The task is to identify, among 9 crystals that contain carbon, a crystal whose density equals 14.1 g/cm³ within 0.5 g/cm³. Calculations are performed with RPBE+D4 in VASP 6.6.1 for one candidate at a time. The candidates are listed below together with their mean atomic mass, which is known beforehand.

```
candidate    structure  mean atomic mass (u)
WC             WC type                 97.93
TaC          rock salt                 96.48
SiC             P6_3mc                 20.05
WC                Cmmm                 97.93
WC           rock salt                 97.93
SiC        zinc blende                 20.05
CO2              I-42d                 14.67
TiC          rock salt                 29.94
SiC           wurtzite                 20.05
```

Among crystals that contain carbon, a higher mean atomic mass has in earlier results mostly gone together with a higher density. The search uses this to decide which candidate to try.

The first candidate is WC (WC type), for which the density comes out as 15.8 g/cm³.

Since the result lies above the target, we turn to a crystal with a lower mean atomic mass, namely TiC at 29.94 u. It gives 5.0 g/cm³.

The straight line through the last two results hits the target near 87.23 u in mean atomic mass. Of the crystals left, TaC is nearest, with 96.48 u. It comes out at 14.5 g/cm³.

The crystal therefore matches the target within the tolerance and is the one the search was looking for.